Finding a crystal with a chosen cohesive energy among crystals with the zinc-blende structure

The question here is which of 9 crystals with the zinc-blende structure has a cohesive energy of 5.763 eV/atom, within 0.100 eV/atom. The cohesive energy is calculated one candidate at a time with AFQMC in the unnamed plane-wave code.

Known values of the mean atomic mass for the candidates are collected in this table.

| candidate | mean atomic mass (u) |
|---|---|
| GeC | 42.32 |
| SnC | 65.36 |
| CdTe | 120.00 |
| CdS | 72.23 |
| BP | 20.89 |
| GaP | 50.35 |
| CdSe | 95.69 |
| AlN | 20.49 |
| BeTe | 68.31 |

Earlier results for crystals with the zinc-blende structure show that those with a higher mean atomic mass mostly have a lower cohesive energy. This guides the choice of the next candidate.

1. A first calculation, for GeC, yields 5.463 eV/atom.
2. This is too low, so a crystal with a lower mean atomic mass is next: BP, whose mean atomic mass is 20.89 u. It gives 5.263 eV/atom.
3. For BP the value moved the wrong way, which shows that the mean atomic mass is not the only factor. The search continues from here. Since the value is too low, the next candidate is AlN, with a lower mean atomic mass of 20.49 u. Its result is 5.803 eV/atom.

Since this is within the tolerance of the target, no further crystals need to be examined.